Search among crystals of space group R3c for a given elastic constant C33

Which of 9 crystals of space group R3c has an elastic constant C33 of 240 GPa within 8 GPa is determined by PBEsol calculations in the unnamed code, one candidate at a time. Each candidate's formation energy, as obtained in earlier calculations, is given in the table.

```
candidate,formation energy (eV/atom)
MgHfO3,-3.2093
LiTaO3,-2.7639
Li3BiTe3,-0.6486
LiNbO3,-2.6298
MgTiO3,-3.0165
MnBiO3,-1.4703
InBiS3,-0.4682
YInO3,-2.6013
GaInO3,-1.7544
```

In crystals of space group R3c, earlier results link a higher formation energy mostly to a lower elastic constant C33. This trend guides which candidate comes next.

The search begins with InBiS3, at 73 GPa. This is too low, so a crystal with a lower formation energy is next: LiNbO3, at −2.6298 eV/atom. It gives 234 GPa. This lies within tolerance, so this crystal is the one sought.